So here's the problem: of 16 crystals of space group Pmm2, which one has a minimum optical phonon frequency of 110.35 cm⁻¹, to within 3.00 cm⁻¹? We'll compute the minimum optical phonon frequency one candidate at a time, with PET-OMat-S in UPET 0.3.1.

Each candidate's bulk modulus is already known from earlier calculations, and the table shows them.

| candidate | bulk modulus (GPa) |
|---|---|
| CoAg2Au | 112 |
| Fe2Ni3Pt3 | 144 |
| GaIn3Sb2As2 | 44 |
| Ga3InSbAs3 | 51 |
| CoCu2RhIr2 | 200 |
| ZrV2MoSi4 | 149 |
| Si5Ge2SnC4 | 130 |
| NiCu2Ag | 136 |
| CrRu6Mo | 273 |
| TaWSiC | 224 |
| AlInAsP | 63 |
| VWN2 | 355 |
| TiAlCu6 | 138 |
| Co3Ni2Cu3 | 179 |
| TiTaW2Si4 | 179 |
| Co3Ni2Pd3 | 156 |

The choice is guided by earlier results for crystals of space group Pmm2, in which a higher bulk modulus mostly came with a higher minimum optical phonon frequency.

Let's begin with CoCu2RhIr2. Its minimum optical phonon frequency is 66.86 cm⁻¹.

We're under the target, so the next candidate should have a higher bulk modulus. CrRu6Mo has 273 GPa, and it comes out at 111.57 cm⁻¹.

This result falls within the tolerance, which makes this crystal the one being looked for.